**Tuning the density of CaS (rock salt) through the share of Ca replaced by Ba**

The density of CaS (rock salt) should come to 3.9 g/cm³, within 0.1 g/cm³. Runs with PBE in Quantum ESPRESSO search for the share of Ca replaced by Ba that gives it. We can run at 0, 25, 50, 75 and 100 % only.

A first run at 50 % yields 3.5 g/cm³. That is too low, and one run does not show which way to go, so a second run follows at 75 %: 3.9 g/cm³. This meets the target of 3.9 g/cm³ within tolerance, and no further runs are needed.